To find which of 14 crystals that contain lanthanum reaches a band gap of 2.725 eV (within 0.100 eV), candidates were run one by one with LAK in VASP 6.6.1. All geometries come from an earlier relaxation with r2SCAN. Listed below is the mean atomic mass of each candidate, known in advance.

```
candidate           mean atomic mass (u)
LaCu2Ge2 (I4/mmm)                   82.3
La4NiO8 (Cmmm)                      57.1
KLaSn2O6 (P4/mmm)                   51.1
KLaHf2O6 (Fm-3m)                    63.1
NaLaZr2O6 (Imm2)                    44.0
LaFe2Ge2 (I4/mmm)                   79.2
RbLaTa2O7 (P4/mmm)                  63.5
NaLaTi2O6 (Imm2)                    35.4
La2MgTiO6 (P4/mmm)                  44.6
NaLaHfPbO6 (F-43m)                  64.4
LaAl2BiO6 (P4/mmm)                  49.8
La4SeS3O4 (Cm)                      66.2
LaFeAsO (P4/nmm)                    71.4
LaRh3B2 (P6/mmm)                    78.2
```

For crystals that contain lanthanum, earlier results link a higher mean atomic mass to a smaller band gap in most cases. The choice of candidates follows that trend.

1. The first candidate is La4NiO8, and its band gap comes out as 1.122 eV.
2. Next, NaLaZr2O6, picked for its lower mean atomic mass of 44.0 u because the last value was too low. It returns 4.424 eV.
3. A straight line through the last two results puts the target at a mean atomic mass of about 50.7 u. Of the remaining candidates, KLaSn2O6 comes nearest (51.1 u), and it gives 2.752 eV.

This is the crystal the search was looking for, so it ends here.